A search was made for the biaxial strain in its plane that brought the minimum direct gap of GeSe (single layer) to 1.12 eV, within 0.02 eV, using calculations with PBE in PySCF 2.15.1. These calculations were performed on structures relaxed in advance with PBEsol. Runs were possible only at the following settings: -1.5, 0, +1.5 and +3 %.

The search began at 0 %, where the result was 0.88 eV. Being too low, the result called for a second run, since one run alone did not indicate the direction. At +3 %, the value was 1.13 eV. With 1.13 eV at +3 %, the target of 1.12 eV was met. In total, two runs were made.